We search 12 crystals of space group Imm2 that contain sulfur for a volume per atom of 24.45 Å³, allowing 0.50 Å³. The volume per atom of each candidate is computed separately with PET-MAD-S 1.6 in UPET 0.3.1. The following table gives the known mean atomic mass for all candidates.

```
candidate   mean atomic mass (u)
In4Cu4Se7S                 81.15
NaInCuS3                   49.59
Na2Bi2Se3S                 91.61
V2SeS                      53.23
Ti2SeS                     51.69
Zn4CdTe4S                  91.64
KInCuS3                    52.27
Sn5Te2Se2S                103.88
MgCd2S3                    57.55
Be4PbSe4S                  59.12
LiInCuS3                   46.91
Cu2SnS3                    57.00
```

Candidates are chosen using a trend seen in earlier results for crystals of space group Imm2 that contain sulfur. Those with a higher mean atomic mass mostly show a larger volume per atom.

1. The calculation for NaInCuS3, the first candidate, yields a volume per atom of 19.69 Å³.
2. Too low. The next choice is In4Cu4Se7S, whose mean atomic mass of 81.15 u is higher, and its result is 24.12 Å³.

The result is close enough to 24.45 Å³, and this crystal completes the search.